Which of 9 crystals of space group Imm2 that contain phosphorus has a longitudinal speed of sound of 4.1 km/s, within 0.1 km/s? The longitudinal speed of sound is calculated with r2SCAN in VASP 6.6.1, one candidate at a time.

Earlier calculations give the mean nearest-neighbour distance for each candidate, as listed below.

```json
[
  {"candidate": "Ga3AsP2", "mean nearest-neighbour distance (Å)": 2.3721},
  {"candidate": "Al2InP3", "mean nearest-neighbour distance (Å)": 2.3916},
  {"candidate": "AlGa2As2P", "mean nearest-neighbour distance (Å)": 2.4149},
  {"candidate": "Al3AsP2", "mean nearest-neighbour distance (Å)": 2.3820},
  {"candidate": "Al3SbAsP", "mean nearest-neighbour distance (Å)": 2.4698},
  {"candidate": "In3AsP2", "mean nearest-neighbour distance (Å)": 2.5695},
  {"candidate": "TaNbP2", "mean nearest-neighbour distance (Å)": 2.5309},
  {"candidate": "In3SbAsP", "mean nearest-neighbour distance (Å)": 2.6515},
  {"candidate": "Ga2InAs2P", "mean nearest-neighbour distance (Å)": 2.4228}
]
```

The choice is guided by earlier results for crystals of space group Imm2 that contain phosphorus: those with a larger mean nearest-neighbour distance mostly have a lower longitudinal speed of sound.

1. The first candidate is Ga2InAs2P, with a longitudinal speed of sound of 5.0 km/s.
2. TaNbP2 follows, as its mean nearest-neighbour distance of 2.5309 Å is larger and the last result was too high. The result is 6.4 km/s.
3. TaNbP2 moved the result away from the target. Mean nearest-neighbour distance is evidently not the only factor, and the search continues. Since the result is too high, In3SbAsP is chosen for its larger mean nearest-neighbour distance (2.6515 Å). It gives 4.1 km/s.

With the target of 4.1 km/s met within the tolerance, this crystal is the one that was looked for.